### Identification of a crystal with a given mean nearest-neighbour distance among crystals that contain silicon

Calculations with PBEsol in CP2K 2026.2 are used to find, among 10 crystals that contain silicon, one with a mean nearest-neighbour distance of 2.301 Å within 0.010 Å. Each calculation treats a single candidate. The table below gives the known mean atomic mass of every candidate.

| candidate | mean atomic mass (u) |
|---|---|
| Ca6SiGeO2 (P4/mmm) | 37.3 |
| Zr3Ti3SiGe2 (P-62m) | 65.6 |
| TaNbSiC (R3m) | 78.5 |
| HfCo2MoSi2 (Pmn2_1) | 74.7 |
| HfWSi4 (F222) | 79.1 |
| ZrCo6Si6 (P6/mmm) | 47.2 |
| ZnSiSb2 (I-42d) | 84.2 |
| VSiGe (I4mm) | 50.6 |
| SiGeO4 (P312) | 27.5 |
| Co2NiPdSi8 (C2/m) | 42.3 |

Earlier results for crystals that contain silicon show that those with a higher mean atomic mass mostly have a larger mean nearest-neighbour distance. This guides the choice of the next candidate. Zr3Ti3SiGe2 is calculated first and gives 2.674 Å. The result exceeds the target. The next candidate is therefore Co2NiPdSi8, whose mean atomic mass is lower at 42.3 u. Its result is 2.308 Å. The crystal thus meets the target of 2.301 Å, and no further candidate is examined.